## Matching an ionisation energy within films that contain germanium

We search 12 films that contain germanium for an ionisation energy of 4.66 eV within 0.07 eV, running PBEsol in GPAW 26.7.0 for one candidate after another. The band gap of each candidate is known from earlier calculations:

```json
[
  {"candidate": "GeSe2(110)", "crystal structure": "I-42d", "film": "14.3 Å", "band gap (eV)": 1.354},
  {"candidate": "Si3Ge4C(010)", "crystal structure": "Cm", "film": "3.8 Å", "band gap (eV)": 0.478},
  {"candidate": "SiGeSn(110)", "crystal structure": "C2/m", "film": "7.9 Å, H-capped", "band gap (eV)": 1.597},
  {"candidate": "SiGe2Sn(10-10)", "crystal structure": "P6_3mc", "film": "7.1 Å, H-capped", "band gap (eV)": 0.687},
  {"candidate": "Ge3Sn(10-10)", "crystal structure": "P-3m1", "film": "7.2 Å, H-capped", "band gap (eV)": 0.598},
  {"candidate": "CaCdGeP2(11-20)", "crystal structure": "P6_3mc", "film": "4.0 Å", "band gap (eV)": 0.545},
  {"candidate": "Ge2SiN4(010)", "crystal structure": "P2_1/m", "film": "6.1 Å", "band gap (eV)": 1.379},
  {"candidate": "SiGe(010)", "crystal structure": "Cm", "film": "5.9 Å, H-capped", "band gap (eV)": 1.332},
  {"candidate": "Ge3N4(0001)", "crystal structure": "–", "film": "8 Å, N at the surface", "band gap (eV)": 0.757},
  {"candidate": "Si2Ge(11-20)", "crystal structure": "P-3m1", "film": "7.8 Å, H-capped", "band gap (eV)": 1.100},
  {"candidate": "GePbSeS(110)", "crystal structure": "Pmn2_1", "film": "7.6 Å", "band gap (eV)": 0.625},
  {"candidate": "ZnGeN2(010)", "crystal structure": "Pna2_1", "film": "12.8 Å", "band gap (eV)": 1.607}
]
```

Earlier results for films that contain germanium show that those with a larger band gap mostly have a higher ionisation energy. This guides the choice of the next candidate.

Starting with CaCdGeP2(11-20), we obtain an ionisation energy of 4.41 eV. That is too low, so a crystal with a larger band gap comes next: SiGe2Sn(10-10), with a band gap of 0.687 eV. It gives 4.49 eV. A linear estimate from the last two results points to a band gap near 0.989 eV. The closest remaining candidate is Si2Ge(11-20), at 1.100 eV, with a result of 4.62 eV. This crystal meets the target of 4.66 eV within tolerance, so the search stops.